At which biaxial strain in the (100) plane does the mean nearest-neighbour distance of Al5GaP6 (Cm) come to 2.3886 Å, to within 0.0010 Å? This is answered here by PBEsol calculations using VASP 6.6.1. No settings other than 0, +1, +2 and +3 % are available for runs.

A first calculation is made at 0 %, with the result 2.3655 Å. So far the value is too low. It is known that stretching a crystal usually moves its atoms apart, and the search is therefore moved to +2 %, where 2.3812 Å results. A straight line through the last two runs reaches the target at about +2.9 %. The nearest available setting, +3 %, gives 2.3889 Å. The result agrees with the target, 2.3886 Å, to within the tolerance. The search is therefore stopped.